Setting the lattice parameter a of Mg3Zn3Cd2S8 (Cmm2) through the share of Zn replaced by Be

The task is set for Mg3Zn3Cd2S8 (Cmm2). At which share of Zn replaced by Be does its lattice parameter a come to 7.53 Å, within 0.02 Å? Calculations with PBEsol in VASP are used to answer this. No settings other than 0, 33.3, 66.7 and 100 % can be used for the runs.

The search is started at 0 %. The result is 7.88 Å.

Too high a value was returned by the first run. That run had been made at an extreme setting. For this reason the remaining candidates all lie on one side, and 33.3 % is taken next. The result is 7.78 Å.

The direction was right, but the step was too short. The next run is made at 100 %. The result is 7.53 Å.

The result is close enough to 7.53 Å, and the search is complete.

For reference, the runs are tabulated below in the sequence in which they were performed.

| share replaced (%) | a (Å) |
|---|---|
| 0 | 7.88 |
| 33.3 | 7.78 |
| 100 | 7.53 |